Which of 11 crystals that contain ruthenium has a degree of spin polarisation near the Fermi level of 49.8 %, within 3.0 %? We answer this by calculating the degree of spin polarisation near the Fermi level of one candidate after another with r2SCAN in the unnamed code. Prior to these calculations, the structures were relaxed with PBEsol.

The candidates and their known mean atomic mass are as follows.

| candidate | structure | mean atomic mass (u) |
|---|---|---|
| Co3RuSi4 | R3 | 48.78 |
| Sr2RuPbO6 | P4/mmm | 57.95 |
| Co3Ru4 | R-3m | 83.01 |
| Al2RuBiO6 | R3 | 46.00 |
| CaRuO3 | cubic perovskite | 37.83 |
| CoRu6Mo3 | P3m1 | 95.32 |
| BaCaRu2O6 | Pm | 47.55 |
| RuPbO3 | cubic perovskite | 71.25 |
| Co2RhRu2 | R3m | 84.58 |
| Ti4NiRu5 | P4/mmm | 75.55 |
| CrRu3Si4 | R3 | 58.44 |

Earlier results for crystals that contain ruthenium link a higher mean atomic mass to a lower degree of spin polarisation near the Fermi level in most cases, and the candidates are chosen accordingly. The calculation begins with BaCaRu2O6 and yields 70.7 %. The value is too high. We therefore turn to CrRu3Si4, whose mean atomic mass is higher at 58.44 u, and obtain 65.0 %. From the last two results, a linear estimate suggests a mean atomic mass of about 87.48 u. Among the remaining crystals, Co2RhRu2 (84.58 u) is closest, and its value is 18.9 %. Linear estimation from the last two results points to a mean atomic mass of about 67.06 u. We take RuPbO3, whose mean atomic mass of 71.25 u is the closest available, and obtain 49.5 %. This crystal meets the target, and no further candidates are examined.